Below, 13 crystals of space group P2/m are examined one at a time until one has a shear modulus within 5.00 GPa of 32.91 GPa. Each shear modulus is calculated with PET-OMAD-S in UPET 0.3.1.

Earlier calculations give the formation energy for every candidate, as shown in the following table.

```
candidate   formation energy (eV/atom)
Zn3Pt4Sn3                      −0.4301
YScIn2N4                       −0.8921
YScN2                          −1.9313
Ti3Ta2NbC6                     −0.8659
Sc5InN6                        −1.7037
Zn3Pt4Ge3                      −0.4103
YAlIn2N4                       −0.5894
ScAl2InN4                      −1.0692
LaSc2AlN4                      −1.3450
BaNaSi4                        −0.1981
HfTi7N8                        −1.9492
Y2ScAlN4                       −1.6352
Zr2TiN3                        −1.9181
```

The choice is guided by what earlier results show for crystals of space group P2/m: where the formation energy is higher, the shear modulus is mostly lower. Starting with YScIn2N4, we obtain 92.88 GPa. The result lies above the target, so the search moves to a higher formation energy. BaNaSi4, at −0.1981 eV/atom, gives 32.96 GPa. That matches the target of 32.91 GPa, so this crystal is the one sought.